Among 15 point defects in crystals that contain hafnium, which one reaches a maximum gap near the Fermi level of 3.023 eV, within 0.100 eV? Calculations with PBEsol in Quantum ESPRESSO 7.5 go through them one at a time.

The table below shows each candidate's distance to the site's neighbours, as found in earlier calculations.

| candidate | crystal structure | defect | mean distance to neighbours (Å) |
|---|---|---|---|
| ZrHf2TiO8 | I-4 | Si-doped, cell of 48 atoms | 1.692 |
| SrHf2PbO6 | I-42m | V-doped, cell of 40 atoms | 1.961 |
| HfGeO4 | Cmmm | Sb-doped, −0.8% biaxial strain in the (010) plane, cell of 24 atoms | 2.042 |
| HfO2 | P2_1/c | Ti-doped, cell of 24 atoms | 2.083 |
| HfTi3O8 | C222 | Cl-doped, cell of 36 atoms | 2.434 |
| ZrHf3O8 | P-42m | Ti-doped, cell of 24 atoms | 1.879 |
| HfWO5 | Cc | Ta-doped, cell of 28 atoms | 2.007 |
| HfSi2SnO8 | I-4m2 | B-doped, cell of 36 atoms | 1.493 |
| HfCdAs2O8 | I-4m2 | Si-doped, cell of 36 atoms | 1.651 |
| ZrHfTi2O8 | Cmm2 | 3.12% P | 2.456 |
| Zr3HfO8 | Amm2 | Nb-doped, cell of 24 atoms | 2.000 |
| HfTiO4 | P2_12_12 | 12.5% F | 2.188 |
| ZrHfSi2O8 | I-4m2 | Al-doped, cell of 36 atoms | 1.733 |
| HfGe3O8 | Cmmm | 12.5% N | 1.966 |
| ZrHfSi2S2 | P4mm | Sn-doped, cell of 24 atoms | 2.827 |

In earlier results for point defects in crystals that contain hafnium, a smaller maximum gap near the Fermi level mostly came with a larger distance to the site's neighbours, so the distance to the site's neighbours serves as a guide. We start with Nb-doped Zr3HfO8. Its maximum gap near the Fermi level comes out at 3.452 eV. That is too high, so a crystal with a larger distance to the site's neighbours is next: Ti-doped HfO2, whose distance to the site's neighbours is 2.083 Å. It gives 2.989 eV. That matches 3.023 eV closely enough, so this crystal is the one.